Among 13 crystals of space group P3m1, one with a mean nearest-neighbour distance of 2.4370 Å, within 0.0090 Å, is to be found. Candidates are calculated one at a time with PBE+D3(BJ) in the unnamed plane-wave code. Listed below is the mean atomic mass of each candidate, known beforehand.

\begin{tabular}{lr}
\hline
candidate & mean atomic mass (u) \\
\hline
Al2In2Se3S & 69.1 \\
NbRe3Se2S6 & 83.5 \\
NbWTeSe3 & 106.9 \\
TaNbSe2S2 & 82.7 \\
Zr3TiSe7S & 75.5 \\
TaNbSe3S & 90.5 \\
Ti4Se3S5 & 49.1 \\
Zr2Te3Se & 107.4 \\
Ge5Se3S7 & 55.0 \\
GaInSe2 & 85.6 \\
Ga3In5Te2Se2S4 & 82.8 \\
Ga3InS4 & 56.5 \\
Ta2SeO3 & 81.5 \\
\hline
\end{tabular}

Previous results for crystals of space group P3m1 indicate that a higher mean atomic mass mostly comes with a larger mean nearest-neighbour distance. Candidates were chosen with this in mind. The first candidate is NbWTeSe3, with a mean nearest-neighbour distance of 2.5970 Å. Since the last value exceeds the target, a candidate with a lower mean atomic mass is chosen. GaInSe2 (85.6 u) gives 2.5709 Å. To bring the result down, Al2In2Se3S is calculated next, with a lower mean atomic mass of 69.1 u. It gives 2.5250 Å. The result is too high, so a crystal with a lower mean atomic mass is taken next: Ga3InS4, with 56.5 u. It gives 2.3925 Å. Result of the search: no match. The mean atomic mass of the wanted crystal is bounded by the results so far and by the search rule to the range from 56.5 u to 69.1 u. The untried candidates include no crystal in this range. The closest value, 2.3925 Å, was obtained for Ga3InS4.